# Screening crystals of space group R3 for a target minimum direct gap

The goal was to identify which of 11 crystals of space group R3 has a minimum direct gap of 1.7 eV to within 0.1 eV. For this purpose, the minimum direct gap was calculated with AM05 in SIESTA, one candidate after another. The structures entering the calculations were taken from an earlier relaxation with PBEsol.

For all candidates, the mean atomic mass is available in advance and is summarized below.

```
candidate   mean atomic mass (u)
Hf3Si3N8                      52
Si3Pb3N8                      58
MgTiBi2S6                     68
ScAlGaInO6                    35
Ti2FeRuO6                     35
MgTiAs2S6                     41
Zr3Si3N8                      34
ZnCdSi2O6                     33
AlGaIn2O6                     42
MgTiSb2S6                     51
MgTiIn2S6                     49
```

Since earlier results for crystals of space group R3 show that a smaller minimum direct gap is mostly found where the mean atomic mass is higher, the search was directed accordingly.

The first candidate, Si3Pb3N8, gives a minimum direct gap of 0.4 eV.

The value falls short of the target, and we therefore selected AlGaIn2O6, whose mean atomic mass of 42 u is lower. Its calculation gives 2.1 eV.

A straight line through the last two results puts the target at a mean atomic mass of about 46 u. Of those left, MgTiIn2S6 comes nearest (49 u), and it gives 1.1 eV.

Taken together with the rule that guided the search, the results so far place the desired crystal at a mean atomic mass between 42 u and 49 u. None of the candidates that remain untried falls within this interval, so the search ends here without a match. The closest value obtained was that of AlGaIn2O6, at 2.1 eV.